Our goal was an in-plane stress of 1.680 GPa, within 0.400 GPa, for LaIrSi3 (I4mm). The question was which biaxial strain in the (001) plane gave this, and we found out by calculation with PET-OMat-S in UPET 0.3.1. We restricted ourselves to -2, -1, +1 and +2 %, because no calculations could be carried out at any other setting.

We started at -2 % and got -4.511 GPa. At this point the value was too low. We knew that more stretching needs more tensile stress, so we chose +1 % as the next setting, on the side that this pointed to. It gave 1.827 GPa. That was close enough, and the search ended here. An interpolation between the runs put the exact value of 1.680 GPa at about +0.93 %.